This search goes through 12 crystals that contain silicon, calculating the transverse speed of sound of each in turn with PET-MAD-S 1.6 in UPET 0.3.1, until one reaches 4.551 km/s within 0.090 km/s.

Already known for every candidate is its mean atomic mass, given here.

```
candidate	mean atomic mass (u)
Ti2Ta2Si3Ge (Pm)	76.81
TlSiP (R3m)	87.81
Ca2AuPd3Si4 (C222)	70.87
Hf3TaSi3Ge (Pm)	109.16
ZrPdSi2 (Pmc2_1)	63.45
Si5Sn7 (C2)	80.95
Y5Si3Ge (P6_3/mcm)	66.82
SiGeSn2 (P-4m2)	84.53
V2SiC (R-3m)	35.49
Si3Ge2SnC2 (P3m1)	46.53
TiSiC2 (P6_3mc)	24.99
Zr2Mo2SiC3 (P6_3mc)	54.81
```

The choice is guided by earlier results for crystals that contain silicon: where the mean atomic mass is higher, the transverse speed of sound is mostly lower. A first calculation, for SiGeSn2, returns 2.212 km/s. Below target, so the search moves to a lower mean atomic mass: TiSiC2 at 24.99 u gives 5.372 km/s. Drawing a straight line through the last two points suggests a mean atomic mass of roughly 40.46 u, so V2SiC (35.49 u) is next. It gives 4.520 km/s. The search ends here, after three runs: this crystal meets the target, 4.551 km/s.